# Finding the shear strain between [010] and [001] at which WP2 (C2/m) reaches a target mean nearest-neighbour distance

The task is to bring the mean nearest-neighbour distance of WP2 (C2/m) to 2.4018 Å, within 0.0008 Å, by changing the shear strain between [010] and [001]. Each run is a PET-OMat-S calculation in UPET. The choice is limited to 0, +2.25, +4.5 and +6.75 %. A run at a setting in between is not possible.

At 0 %, the first run gives 2.4040 Å. The first run already sat at an end of the range and came out too high. So the search can only move in one direction. We try +4.5 % next. It gives 2.3960 Å. By a straight line through the last two runs, the target lies near +1.2 %. The nearest setting is +2.25 %. It yields 2.4002 Å. No setting meets the target. The target of 2.4018 Å lies between the results for 0 % and +2.25 %, which are neighbours. Neither result is within the tolerance. The closest is +2.25 %, with 2.4002 Å. A straight line between the two results reaches 2.4018 Å at about +1.3 %.